### Screening crystals that contain bismuth by mean nearest-neighbour distance

Among 10 crystals that contain bismuth, I search for a mean nearest-neighbour distance of 1.6023 Å within 0.0300 Å, using SevenNet-l3i5 in SevenNet for one candidate after another. The table gives the known mean atomic mass of each candidate.

| candidate | mean atomic mass (u) |
|---|---|
| NbBiH2O6 (R-3) | 40.0 |
| Sr2NbBiO6 (I4/m) | 57.3 |
| ScBiO3 (Cm) | 60.4 |
| Sr2RuBiO6 (C2/m) | 58.1 |
| SrAuBi (P6_3/mmc) | 164.5 |
| AgSnBi (R-3m) | 145.2 |
| Li2BiSbO4 (Pmma) | 51.1 |
| Cd2BiSbO6 (R3) | 65.2 |
| BiAs (C2/m) | 142.0 |
| AlSn2BiO6 (Fm-3m) | 56.9 |

Earlier results for crystals that contain bismuth show that those with a higher mean atomic mass mostly have a larger mean nearest-neighbour distance. I used this to choose among the candidates.

For BiAs, the first candidate, I get 2.7305 Å. The result is too high. I move to a lower mean atomic mass and try NbBiH2O6 (40.0 u), which gives 1.5840 Å. This crystal meets the target of 1.6023 Å, which ends the search.